Finding a crystal with a chosen Young's modulus among crystals that contain nickel

Which of 12 crystals that contain nickel has a Young's modulus of 178 GPa, within 3 GPa? We calculate the Young's modulus for one candidate at a time. Each run uses EAM in LAMMPS. We start from known values. The table shows the volume per atom of each candidate, taken from earlier calculations.

<table>
<tr><th>candidate</th><th>structure</th><th>volume per atom (Å³)</th></tr>
<tr><td>CoNi6Pt</td><td>P4/mmm</td><td>11.2</td></tr>
<tr><td>NiPd</td><td>WC type</td><td>13.3</td></tr>
<tr><td>NiPd</td><td>Pmmn</td><td>13.1</td></tr>
<tr><td>FeNi2Pt2</td><td>Imm2</td><td>12.4</td></tr>
<tr><td>Co2Ni2Ag</td><td>R-3m</td><td>12.4</td></tr>
<tr><td>FeNiPt2</td><td>P3m1</td><td>12.9</td></tr>
<tr><td>CoNiCu2</td><td>I-4m2</td><td>11.4</td></tr>
<tr><td>Ni2PdPt</td><td>R3m</td><td>13.0</td></tr>
<tr><td>Fe8CoNi3</td><td>P-3m1</td><td>11.4</td></tr>
<tr><td>CoNiCu</td><td>P3m1</td><td>11.3</td></tr>
<tr><td>Ni3Au2Pd2Pt</td><td>Fmm2</td><td>14.0</td></tr>
<tr><td>Co2NiPd</td><td>R-3m</td><td>12.2</td></tr>
</table>

The choice is guided by earlier results for crystals that contain nickel. In those, the volume per atom and the Young's modulus mostly move in opposite directions. A larger volume per atom therefore points to a lower Young's modulus. The first calculation is for CoNi6Pt. It gives 199 GPa. This is too high. So we pick a crystal with a larger volume per atom: CoNiCu2, with 11.4 Å³. It gives 177 GPa. With 177 GPa, CoNiCu2 hits the target. The search ends after two runs.